For NaLiTiCoO4 (Cm), a mean nearest-neighbour distance of 2.0171 Å is wanted, within 0.0003 Å. The shear strain between [001] and [010] that gives it is found from SevenNet-l3i5 calculations in SevenNet 0.13.0. Available settings: 0, +1.5, +3 and +4.5 %. No other settings can be run.

The starting point is +4.5 %. There, 2.0166 Å is found. Too low a value was returned by the first run. That run had been made at an extreme setting. For this reason the remaining candidates all lie on one side, and +3 % is taken next. The result is 2.0180 Å. Between +3 % and +4.5 %, no further settings are available. The target of 2.0171 Å falls between their results, but neither is within the tolerance. The closer value, 2.0166 Å, is given by +4.5 %. By a straight line between the two results, the target would be reached at about +4.0 %.